For ScGaO3 (R3c), the strain along [11-20] under uniaxial stress is sought at which the uniaxial stress equals 1.63 GPa within a tolerance of 0.30 GPa. The uniaxial stress is calculated with PBE using VASP. Calculations are available only at -1.6, -0.8, +0.8 and +1.6 %.

Starting at −1.6 %, the calculation gives −3.23 GPa. The value obtained so far is too low. Since more stretching needs more tensile stress, the next setting is +0.8 %, which gives 1.67 GPa. This lies within the tolerance, and no further runs are required.